Target: a Fermi velocity of 9.3 ×10⁵ m/s (within 0.3 ×10⁵ m/s) among 14 crystals that contain lead. Candidates are calculated one at a time with r2SCAN using the unnamed plane-wave code.

Earlier calculations provide the mean nearest-neighbour distance for all candidates, as shown here.

```
candidate             mean nearest-neighbour distance (Å)
TiPbN2 (P-6m2)                                       2.21
In3Pb (Cmmm)                                         3.29
LiPd2Pb (Heusler)                                    2.79
CuPbS2 (P4/mmm)                                      2.67
NiPbC (half-Heusler)                                 2.47
FeRu2Pb (Heusler)                                    2.72
ZnPb3 (I4/mmm)                                       3.39
VPbO2 (R-3m)                                         2.15
GePb2C (R3m)                                         2.43
PtPb2 (fluorite)                                     2.93
PtPb (NiAs type)                                     2.80
SnPb (CsCl type)                                     3.36
ThPb (R-3m)                                          3.47
TaPbSe2 (P-6m2)                                      2.71
```

Among crystals that contain lead, a larger mean nearest-neighbour distance has mostly gone with a higher Fermi velocity in earlier results. The choice of the next candidate relies on this, within crystals that contain lead only.

1. The first candidate is In3Pb, with a Fermi velocity of 11.5 ×10⁵ m/s.
2. The next candidate, PtPb2, has a smaller mean nearest-neighbour distance of 2.93 Å and gives 9.2 ×10⁵ m/s.

This crystal is the one that was looked for. No further candidates are checked.